# Selection by band gap among crystals of three elements

The band gap of 8 crystals of three elements is computed candidate by candidate at the optB88-vdW level in SIESTA 5.4.2 until a value of 5.50 eV within 0.09 eV is obtained. Structural relaxation was performed separately, using PBE, before the properties were computed.

The following table gives the mean atomic mass of each candidate, which is known in advance.

| candidate | structure | mean atomic mass (u) |
|---|---|---|
| TiSi2C3 | P3m1 | 23.3 |
| PbZrO3 | cubic perovskite | 69.3 |
| Ru8SiGe3 | P-6m2 | 87.9 |
| Al2SiO5 | Cmcm | 20.3 |
| NaGaSe2 | I4/mcm | 62.7 |
| ZrTa3Si4 | Pmm2 | 93.3 |
| AlNiAg | I4mm | 64.5 |
| Al2GaP3 | Imm2 | 36.1 |

Candidates are selected on the basis that, for crystals of three elements, earlier results mostly link a higher mean atomic mass with a smaller band gap.

1. The first candidate, PbZrO3, yields a band gap of 2.31 eV.
2. The result lies below the target, and the next candidate is therefore Al2SiO5, whose mean atomic mass is lower at 20.3 u. A value of 5.45 eV is obtained.

With this value, the target of 5.50 eV is reached, and this crystal was taken as the answer after two runs.